### Search among crystals of space group Pmmm for a set formation energy

This memo tracks a search over 15 crystals of space group Pmmm. Target formation energy: -3.2033 eV/atom, within 0.1000 eV/atom. Runs use PBEsol in VASP, one crystal at a time. For every candidate, the mean atomic mass is known in advance. It is given below.

| candidate | mean atomic mass (u) |
|---|---|
| SrCaZrVO6 | 37 |
| Hf2GeSnO8 | 56 |
| Fe4Co4CO | 49 |
| Ti2NbVO8 | 31 |
| Zr2SiGe | 71 |
| ReW2TeO12 | 55 |
| Mn4Fe3Pt | 73 |
| Zn2PdPt | 108 |
| Co3PtSi8 | 50 |
| VNiPt | 102 |
| Mg3CdF8 | 28 |
| NbAlCoNi | 59 |
| In2CuAg | 100 |
| BaSrNbPbO6 | 62 |
| Co3Cu | 60 |

For crystals of space group Pmmm, earlier results show a trend: those with a higher mean atomic mass mostly have a higher formation energy. The search uses this.

We start with Co3Cu. Result: 0.1062 eV/atom. Too high, so we look for a lower mean atomic mass. Mg3CdF8 has 28 u. It gives -3.1710 eV/atom. This is the crystal that was looked for. The search ends after two runs.